### Setting the lattice parameter a of CaSb2O6 (P-31m) by varying the share of O replaced by N

Using PBE in the unnamed plane-wave code, we search for the share of O replaced by N at which the lattice parameter a of CaSb2O6 (P-31m) equals 5.370 Å, give or take 0.003 Å. Calculations are available only at 0, 2.08, 4.17 and 16.67 %, so the answer has to be one of these settings.

The first run, at 0 %, gives 5.318 Å. The first run used a setting at the end of the available range, and its result was too low. Only settings on one side therefore remain, and the next to try is 4.17 %, which gives 5.331 Å. A straight line through the last two runs reaches the target at about 16.7 %. The nearest available setting is 16.67 %, which gives 5.370 Å. The result is therefore acceptable and no further runs are needed.

Here, in the order they were made, are all the runs discussed above.

| share replaced (%) | a (Å) |
|---|---|
| 0 | 5.318 |
| 4.17 | 5.331 |
| 16.67 | 5.370 |